For Si3GeO8 (C2/m), we want the share of Si replaced by Hf that gives a density of 6.535 g/cm³ within 0.200 g/cm³. Calculations with LDA in SIESTA 5.4.2 settle this. Runs are possible only at the following settings: 0, 33.3, 66.7 and 100 %.

Starting at 100 %, we get 8.935 g/cm³.

Since the first run already used a setting at the edge of the range and gave too high a value, only one direction is left. The run with 66.7 % gives 7.952 g/cm³.

A straight line through the last two runs reaches the target at about 19 %. The nearest available setting is 33.3 %, which gives 6.606 g/cm³.

This meets the target of 6.535 g/cm³ within the tolerance, so no further runs are needed. In total the search took three runs.